### Selecting from crystals that contain aluminium by minimum direct gap

Using CP2K with LDA, we go through 12 crystals that contain aluminium, one at a time, to find a minimum direct gap of 1.036 eV within 0.090 eV. The table below lists the volume per atom for every candidate, taken from earlier calculations.

```
candidate    structure  volume per atom (Å³)
AlGa2SbAs2          Cm                24.047
AlGaO3             R32                 8.944
YAlN2             C2/m                11.337
AlGa2BP4            Cm                17.463
AlGaAg2O4        P-3m1                11.176
Al2GaAs2P         P3m1                21.490
Al2SbAs         Pmn2_1                25.198
Al2In5As5P2        R3m                25.288
Al3GaH12          R-3m                11.230
AlGa2As3         I-4m2                22.252
Al2SnPbO6        I-42m                10.258
YAl2N3          Cmc2_1                12.020
```

We let earlier results for crystals that contain aluminium guide the choice. In those, the ones with a larger volume per atom mostly have a smaller minimum direct gap.

We start with YAlN2, whose minimum direct gap comes out as 1.441 eV.

With the result above the target, the next choice is AlGa2BP4, which has a larger volume per atom of 17.463 Å³. Its result is 1.019 eV.

This crystal is the one we were looking for, and the search stops here.